### Which of the crystals of three elements has the wanted effective hole mass?

We have 15 crystals of three elements. We look for one with an effective hole mass of 0.13 mₑ, within 0.02 mₑ. Each candidate is calculated separately with PBE+D3(BJ), using SIESTA 5.4.2.

Each candidate's minimum direct gap is known from earlier calculations and is shown in the table.

| candidate | minimum direct gap (eV) |
|---|---|
| GaAlN2 (R3m) | 2.724 |
| Na2Cd3Te4 (P-43m) | 1.101 |
| MgGeN2 (R-3m) | 2.574 |
| ZnSiN2 (R3m) | 0.744 |
| AlGa2As3 (R3) | 0.685 |
| Ga8As3P5 (Pm) | 1.050 |
| AlAgTe2 (I-42d) | 1.354 |
| AlIn7P8 (P-42m) | 0.976 |
| Zn3CdO4 (Cm) | 0.468 |
| MgZn3Te4 (Pmm2) | 1.524 |
| AlB7N8 (Cmm2) | 3.956 |
| In2SeS (R3m) | 0.413 |
| Mg3Ag2Te4 (P-43m) | 1.068 |
| Zn4SeS3 (P3m1) | 1.854 |
| Al2SeS (R3m) | 2.498 |

To choose, we look at earlier results for crystals of three elements. There, a larger effective hole mass mostly goes with a larger minimum direct gap.

1. The search begins with Ga8As3P5, which gives 0.18 mₑ.
2. The value exceeds the target. Next is AlIn7P8, with a smaller minimum direct gap, namely 0.976 eV. The calculation gives 0.18 mₑ.
3. This is too high. So we pick a crystal with a smaller minimum direct gap: ZnSiN2, with 0.744 eV. It gives 0.58 mₑ.
4. For ZnSiN2 the value moved the wrong way. The rule of thumb fails here. The minimum direct gap alone does not decide the result. We continue. We are too high. A crystal with a smaller minimum direct gap should help. Zn3CdO4 has 0.468 eV and gives 0.31 mₑ.
5. Too high. We move to a smaller minimum direct gap and choose In2SeS (0.413 eV). This gives 0.14 mₑ.

So this is the crystal we wanted. The search took five runs.